The aim of this series of runs is to find the pressure at which the density of Rh (fcc) reaches 12.885 g/cm³, within 0.020 g/cm³. Each run is an MEAM calculation in LAMMPS 22 Jul 2025. The settings available for runs are 0, 2.5, 5, 7.5 and 10 GPa, and each run uses exactly one of them.

The initial run is made at 5 GPa and gives 12.680 g/cm³. The result up to here was too low. Given that pressure raises the density, the appropriate next setting was 7.5 GPa, and it gave 12.786 g/cm³. A straight line through the last two runs reaches the target at about 9.8 GPa. The nearest available setting is 10 GPa, and the run there gives 12.889 g/cm³. With this the search was complete, since the result is within the tolerance.